For Zr2Al (I4/mcm), runs with r2SCAN in VASP 6.6.1 search for the biaxial strain in the (001) plane that brings the density to 5.467 g/cm³, within 0.006 g/cm³. Runs are possible only at -1, -0.5, 0, +0.5 and +1 %.

With 0 % as the starting point, the value is 5.518 g/cm³. Next is +1 %, chosen because stretching a crystal usually lowers its density and the value so far is too high. It gives 5.469 g/cm³. This falls within the tolerance, so the search for 5.467 g/cm³ ends with two runs.